A crystal with a formation energy of -0.57 eV/atom within 0.10 eV/atom is sought among 12 crystals that contain titanium. The calculations, performed one candidate at a time, employ PBEsol in VASP.

Earlier calculations provide the mean nearest-neighbour distance for every candidate, as summarised in the following table.

```
candidate,mean nearest-neighbour distance (Å)
HfTi2O6 (I4/mmm),2.10
ZrTi2Si2 (I4/mmm),2.52
TiN (WC type),2.13
Hf2Ti4SiGeO16 (I222),1.89
HfTiW2Mo2 (Imm2),2.77
TiIr3 (I4/mmm),2.71
TiRhAs (half-Heusler),2.52
HfTi2C2 (P6_3/mmc),2.12
ZrTiSi2Ge2 (C2),2.63
Ti3Fe6Sn2C (P-3m1),2.30
TiCoCu2 (Pmmm),2.36
Ti5Se4 (I4/m),2.58
```

Among crystals that contain titanium, previous calculations indicate that a larger mean nearest-neighbour distance generally accompanies a higher formation energy, and the selection is made accordingly.

Calculation of the formation energy of HfTiW2Mo2, the first candidate, gives -0.06 eV/atom.

The value lies above the target. The next candidate, ZrTiSi2Ge2, has a smaller mean nearest-neighbour distance of 2.63 Å and gives -0.58 eV/atom.

Accordingly, this is the crystal in question, and the search ends here.